We look for a mean nearest-neighbour distance of 1.733 Å, within 0.010 Å, among 10 crystals that contain selenium. Each candidate is calculated in turn with SevenNet-l3i5 in SevenNet.

We already have the mean atomic mass for all candidates, as listed here.

```
candidate           mean atomic mass (u)
RbNbSe3 (Amm2)                        83
AlAgSe2 (I-42d)                       73
LiInSe (P4/mmm)                       67
CoAuSe4 (P2_1/c)                      95
Zn5Se2S3 (R3m)                        58
GeSnSe2 (P4/mmm)                      87
Zn3SeS2 (P6_3mc)                      57
CuSe (zinc blende)                    71
Zn2Cd2TeSe3 (Pmm2)                    90
HfSeO5 (Pnma)                         48
```

Earlier results for crystals that contain selenium show that those with a higher mean atomic mass mostly have a larger mean nearest-neighbour distance. This guides the choice of the next candidate.

First calculated: Zn2Cd2TeSe3, giving 2.572 Å. Above the target. Next is HfSeO5, with a mean atomic mass of 48 u, which is lower. The calculation gives 1.733 Å. That matches the target 1.733 Å within the tolerance, and the search ends after two runs.